# Dependence of the volume per atom of Sr2TiMoO6 (I4/m) on the biaxial strain in the (110) plane

The aim is to find the biaxial strain in the (110) plane at which the volume per atom of Sr2TiMoO6 (I4/m) reaches 12.40 Å³, within 0.03 Å³. Calculations with PBEsol in the unnamed plane-wave code are used to answer this. Calculations are available only at the settings -1, 0, +1 and +2 %.

Starting at 0 %, the calculation produces 12.05 Å³.
It is established that stretching a crystal usually gives it more volume. Since the value so far is too low, the search moved to +2 %, where the calculation gave 12.40 Å³.
Since this value is within the tolerance of the target value, no further runs are needed.